# Finding the biaxial strain in the (0001) plane that gives TiSe2 (CdI2 type) a chosen volume per atom

The aim is to find the biaxial strain in the (0001) plane at which the volume per atom of TiSe2 (CdI2 type) reaches 20.421 Å³, within 0.040 Å³. Calculations with LDA in CP2K 2026.2 are used to answer this. The choice is limited to 0, +1, +2 and +3 %, because runs were possible only at these settings.

Starting at 0 % gives a value of 20.099 Å³. Up to this point the value was too low. It is known that stretching a crystal usually gives it more volume, so the search moved to +1 % and obtained 20.395 Å³. The difference from the target is within the tolerance, and the search was complete after two runs.